We want to find the biaxial strain in the (0001) plane that brings the density of NiRu (R-3m) to 11.506 g/cm³, give or take 0.020 g/cm³, using LDA in VASP 6.6.1. Runs can be done at -1.6, -0.8, 0, +0.8 and +1.6 %, but not at any setting in between or beyond.

Our starting point is +1.6 %, which gives 11.017 g/cm³. So far the value is too low. Since stretching a crystal usually lowers its density, the next setting to try is 0 %, which gives 11.258 g/cm³. Drawing a straight line through the last two points puts the target near -1.65 %, so we run at -1.6 %, the closest setting available, and get 11.512 g/cm³. That is close enough to the target of 11.506 g/cm³, so the search ends after three runs.